**Adjusting the density of Si6Ge5C5 (Cm) by varying the pressure**

To determine the pressure at which Si6Ge5C5 (Cm) attains a density of 4.623 g/cm³, within 0.030 g/cm³, a series of LDA calculations was carried out in the unnamed plane-wave code. Only the settings 0, 4, 8 and 12 GPa can be examined, as the runs are restricted to these values.

Starting at 0 GPa, the calculation gives 4.363 g/cm³. Because pressure raises the density, a result that is too low points to the side of the range where 8 GPa lies, and the run at that setting gave 4.612 g/cm³. That result falls within the tolerance, which brought the search to an end.